Goal of this workflow: among 11 films that contain germanium, find one whose ionisation energy is within 0.20 eV of 4.94 eV. The candidates are calculated one at a time in GPAW at the HSE06@PBE level. Before these calculations, the crystal structures had been relaxed with PBEsol.

The table below lists the band gap of each candidate, taken from earlier calculations.

| candidate | crystal structure | film | band gap (eV) |
|---|---|---|---|
| GeSnTeSe(11-20) | R3m | 4.2 Å | 1.226 |
| SiGeN2O(001) | P2_1 | 14.4 Å | 4.230 |
| ZrGeO4(010) | Cmmm | 10.0 Å | 2.549 |
| Ga2SiGeO7(010) | Cm | 8.2 Å | 4.645 |
| Si2Ge(11-20) | P-3m1 | 3.9 Å, H-capped | 2.781 |
| Si5Ge(100) | I-4m2 | 7.7 Å, H-capped | 1.878 |
| Zn2GeSn2O8(100) | C2/m | 15.6 Å | 3.445 |
| HfGeO4(100) | Cmmm | 13.1 Å | 2.934 |
| K2GeF6(10-10) | P-3m1 | 19.5 Å | 8.342 |
| SiGeO4(100) | P-42_1m | 8.6 Å | 4.794 |
| SiGe5(010) | Imm2 | 12.0 Å, H-capped | 1.358 |

For films that contain germanium, earlier calculations suggest that band gap and ionisation energy tend to rise together. The choice of the next candidate follows this trend.

We start with K2GeF6(10-10), which gives 9.22 eV. Above target. Going to a smaller band gap, we calculate SiGeN2O(001) (4.230 eV) and get 7.46 eV. Too high, so we pick a candidate with a smaller band gap. Si5Ge(100) has 1.878 eV and gives 5.07 eV. That matches 4.94 eV within the tolerance, so this crystal is the one, found after three runs.